## Finding the thickness of a film with (101) faces at which IrO2 (rutile) reaches a target mean nearest-neighbour distance

For IrO2 (rutile), which thickness of a film with (101) faces brings the mean nearest-neighbour distance to 1.911 Å, within 0.001 Å? We calculate it with PBEsol, using the unnamed code. The settings we can actually compute are 5.2, 7.7, 10.3 and 12.9 Å, and no others.

The first calculation is at 7.7 Å, and it gives 1.924 Å.

This is above the target, and one run is not enough to know which way to move. At 12.9 Å the result is 1.933 Å.

The last step moved away from the target. At 5.2 Å, on the opposite side, we get 1.911 Å.

That lands within the tolerance around the target 1.911 Å, and we stop.